The biaxial strain in the (001) plane at which the minimum direct gap of NaPF6 (Fm-3m) reaches 8.196 eV, within 0.010 eV, is sought by calculations with r2SCAN in GPAW. The available settings are limited to 0, +1.5, +3 and +4.5 %.

A value of 8.293 eV results from the initial run at 0 %.

+1.5 % was chosen next and gave 8.192 eV. It was selected because the first run, made at an extreme setting, gave a value that was too high, which leaves only the settings on one side.

The target of 8.196 eV is thereby met within the tolerance. No further runs are needed.

Interpolated between the calculated points, the setting for exactly 8.196 eV is about +1.44 %.